### Determination of the biaxial strain in the (001) plane at which TiSi2C3 (I-4m2) attains a prescribed minimum optical phonon frequency

It is asked at which biaxial strain in the (001) plane the minimum optical phonon frequency of TiSi2C3 (I-4m2) reaches 204.11 cm⁻¹, within 0.90 cm⁻¹. The question is answered by calculations with PBE in VASP. The settings open to calculation are restricted to -2, -1, 0, +1 and +2 %.

The starting point is 0 %, for which 213.85 cm⁻¹ is found. The value obtained is too high. To establish which way to go, a further run is carried out at −1 %, which yields 209.22 cm⁻¹.

A linear estimate from the last two runs places the target at about −2.1 %. The run is therefore made at −2 %, the nearest available setting, and yields 203.66 cm⁻¹. With this result the target of 204.11 cm⁻¹ is reached within the tolerance, and the search is ended.